There are 8 crystals that contain yttrium to choose from. We want one with an elastic constant C11 of 202.19 GPa, give or take 10.00 GPa. We calculate one candidate at a time with PBEsol in VASP 6.6.1. The table below lists the mean nearest-neighbour distance of each candidate. These values come from earlier calculations.

```json
[
  {"candidate": "CsYTe2 (R-3m)", "mean nearest-neighbour distance (Å)": 3.244},
  {"candidate": "KYSn2O6 (P4/mmm)", "mean nearest-neighbour distance (Å)": 2.169},
  {"candidate": "KYTe2 (R-3m)", "mean nearest-neighbour distance (Å)": 3.170},
  {"candidate": "YAlO3 (cubic perovskite)", "mean nearest-neighbour distance (Å)": 1.991},
  {"candidate": "YGaN2 (R-3m)", "mean nearest-neighbour distance (Å)": 2.249},
  {"candidate": "KYO2 (R-3m)", "mean nearest-neighbour distance (Å)": 2.411},
  {"candidate": "RbYTe2 (R-3m)", "mean nearest-neighbour distance (Å)": 3.204},
  {"candidate": "YB6 (Pm-3m)", "mean nearest-neighbour distance (Å)": 1.817}
]
```

Among crystals that contain yttrium, a larger mean nearest-neighbour distance mostly goes with a lower elastic constant C11. This is known from earlier results. It guided my choice.

Our first candidate is KYTe2, with a calculated elastic constant C11 of 58.53 GPa. This is too low. So we pick a crystal with a smaller mean nearest-neighbour distance: KYO2, with 2.411 Å. It gives 203.09 GPa. The value is close enough to 202.19 GPa. This crystal is the answer.